The aim is to find, among 13 sheets that contain selenium, a crystal with a minimum direct gap of 0.831 eV, allowing 0.070 eV. Calculations with PBE+D3(BJ) in the unnamed plane-wave code are done for one candidate after another.

Earlier calculations provide the mean nearest-neighbour distance for all of the candidates, summarised in the table that follows.

| candidate | form | mean nearest-neighbour distance (Å) |
|---|---|---|
| Ga6TeSe3S2 | 3 layers | 2.4395 |
| Sn3Se5S | 2 layers | 2.6807 |
| Al2SeS | 2 layers | 2.3834 |
| Ga3SeS2 | single layer | 2.3689 |
| GeSn2Se6 | 2 layers | 2.6207 |
| Hg3AsSe3SI | 2 layers | 2.5247 |
| AlGa2In3Se3S3 | 2 layers | 2.4907 |
| GeAsSe | 2 layers | 2.4104 |
| Hf2Se3S | 3 layers | 2.6133 |
| Mo3Se2S4 | single layer | 2.4286 |
| Mo3Se5S | 2 layers | 2.4836 |
| InSe | parallel, Se over In | 2.6610 |
| As2Se3 | 2 layers | 2.5304 |

Within sheets that contain selenium, earlier results link a larger mean nearest-neighbour distance to a smaller minimum direct gap in most cases, which offers a guide for the search.

The first candidate is Hg3AsSe3SI, and its minimum direct gap comes out as 1.250 eV.

Since the value is too high, we move to a crystal with a larger mean nearest-neighbour distance, namely Hf2Se3S at 2.6133 Å. Its result is 0.487 eV.

Being below the target, this result leads us to As2Se3, which has a smaller mean nearest-neighbour distance of 2.5304 Å. The calculation returns 0.796 eV.

This crystal is therefore the one being looked for, and the search stops.